Which strain along [11-20] under uniaxial stress gives MgTe (wurtzite) a minimum direct gap of 3.099 eV, within 0.005 eV? This is determined with r2SCAN in the unnamed plane-wave code. The available settings are limited to -3, -2, -1 and 0 %.

At -1 % the result is 3.135 eV. Too high. With one run the direction is unknown, so a second run is made at 0 %: 3.163 eV. A linear estimate through the last two results gives about -2.3 %. Nearest available is -2 %: 3.098 eV. This is within the tolerance. The search is complete after three runs.